The aim was to identify the share of P replaced by Sb at which GaAlP2 (Cm) has a volume per atom of 20.1 Å³, within 0.4 Å³. To this end, PET-OMAD-S calculations were carried out with UPET. No runs are possible at settings other than 0, 33.3, 50, 83.3 and 100 %.

The first calculation, performed at 33.3 %, yielded 22.7 Å³. The value was too high. To establish the direction of the change, a further run was carried out at 83.3 %, which gave 27.2 Å³. Linear estimation from the last two runs gives approximately 4 %. The calculation was therefore performed at 0 %, the nearest setting available, and gave 20.3 Å³. The target of 20.1 Å³ is thus met within the tolerance, and the search was concluded after three runs.